This section searches 11 films with (100) faces for one whose band gap equals 5.453 eV, allowing a deviation of 0.100 eV. Each candidate is calculated separately in the unnamed code with r2SCAN. The mean nearest-neighbour distance of each candidate is known from earlier calculations and is listed in the following table.

```
candidate	crystal structure	film	mean nearest-neighbour distance (Å)
CO2(100)	P4_12_12	6.0 Å	1.29
BaIrGe(100)	P4/nmm	8.4 Å	2.66
Ga6Sb2AsP3(100)	C2	6.1 Å	2.40
LaZnPO(100)	P4/nmm	10.0 Å	2.35
AlIn2SbP2(100)	I4mm	5.6 Å	2.53
ZrSi(100)	Pnma	10.4 Å	2.57
Cd2SiSnP4(100)	I-4	11.5 Å	2.36
Ag2GeTeS2(100)	Imm2	4.1 Å	2.31
YTaO4(100)	P2_1	10.2 Å	2.00
Ni2B(100)	I4/mcm	4.9 Å	1.95
Ta2Mo2CN(100)	I-4m2	6.5 Å	2.09
```

Earlier results for films with (100) faces show that those with a larger mean nearest-neighbour distance mostly have a smaller band gap. This tendency guides the choice of candidates here. Starting with BaIrGe(100), the calculated band gap is 0.000 eV. This value is too low, so a crystal with a smaller mean nearest-neighbour distance is considered next: Ni2B(100), whose mean nearest-neighbour distance is 1.95 Å. It gives 0.000 eV. To raise the result, a candidate with a smaller mean nearest-neighbour distance is selected, namely CO2(100) (1.29 Å). It yields 5.451 eV. With this result, the crystal sought has been found, the target of 5.453 eV having been met after three runs.